For Na4Mn4As3P (P4mm), the biaxial strain in the (100) plane giving a density of 4.181 g/cm³ within 0.008 g/cm³ is searched for, using PBEsol as implemented in VASP. The settings considered here are restricted to -0.8, 0, +0.8 and +1.6 %.

An initial run is made at 0 % and results in 4.236 g/cm³. It is known that stretching a crystal usually lowers its density. With the current value too high, the calculation was therefore repeated at +0.8 %, which yielded 4.183 g/cm³. With this value, the target of 4.181 g/cm³ is met within the tolerance, so the search was ended after two runs.